Calculations with r2SCAN, run in the unnamed code, are used to find the biaxial strain in the (001) plane that brings the maximum zone-centre phonon frequency without LO shift of Zn2GaPN4 (I-4) to 873 cm⁻¹, allowing 1 cm⁻¹ either way. The calculations can only be run at a fixed set of settings, however: 0, +1, +2 and +3 %.

A first calculation at +1 % comes out at 877 cm⁻¹.

The result lies above the target. To learn which way to move, we need a second point, so the next run is at 0 %. It comes out at 884 cm⁻¹.

A straight line through the last two runs reaches the target at about +1.6 %. The nearest available setting is +2 %, which gives 870 cm⁻¹.

The search ends without a match. The target of 873 cm⁻¹ lies between the results for +1 % and +2 %, which are neighbouring settings, but neither comes within the tolerance. The closer of the two is +2 %, at 870 cm⁻¹, and a straight line between the two results would reach the target at about +1.6 %.